**Screening crystals that contain arsenic for a specified maximum zone-centre phonon frequency without LO shift**

Target: a maximum zone-centre phonon frequency without LO shift of 241.37 cm⁻¹ ± 6.00 cm⁻¹. Candidates: 10 crystals that contain arsenic. Method: PBEsol, the unnamed code, one candidate per run. The mean nearest-neighbour distance of each candidate is known from earlier calculations and is listed below.

<table>
<tr><th>candidate</th><th>structure</th><th>mean nearest-neighbour distance (Å)</th></tr>
<tr><td>Lu2BiAs</td><td>P4/nmm</td><td>2.7510</td></tr>
<tr><td>ZnAl4As4Se</td><td>R3m</td><td>2.4331</td></tr>
<tr><td>OsAs2</td><td>Pnnm</td><td>2.4395</td></tr>
<tr><td>IrAs2</td><td>P2_1/c</td><td>2.4375</td></tr>
<tr><td>GaIn3As2N2</td><td>P-4m2</td><td>2.2690</td></tr>
<tr><td>Ga3As2P</td><td>Imm2</td><td>2.3884</td></tr>
<tr><td>Mg2AsI</td><td>P3m1</td><td>2.6093</td></tr>
<tr><td>AlGa2In3As6</td><td>C2</td><td>2.5101</td></tr>
<tr><td>AlGa3Sb3As</td><td>Cm</td><td>2.5528</td></tr>
<tr><td>W3As4</td><td>I4/mmm</td><td>2.6118</td></tr>
</table>

Among crystals that contain arsenic, earlier calculations indicate that a larger mean nearest-neighbour distance usually goes with a lower maximum zone-centre phonon frequency without LO shift, and the search is guided accordingly.

The first candidate is GaIn3As2N2, and its maximum zone-centre phonon frequency without LO shift comes out at 450.33 cm⁻¹. The result exceeds the target. The next candidate therefore has a larger mean nearest-neighbour distance: Lu2BiAs (2.7510 Å), which gives 222.49 cm⁻¹. Since the value lies below the target, W3As4 is chosen for its smaller mean nearest-neighbour distance of 2.6118 Å. Its result is 239.27 cm⁻¹. This crystal is therefore the one sought, and no further candidates are examined.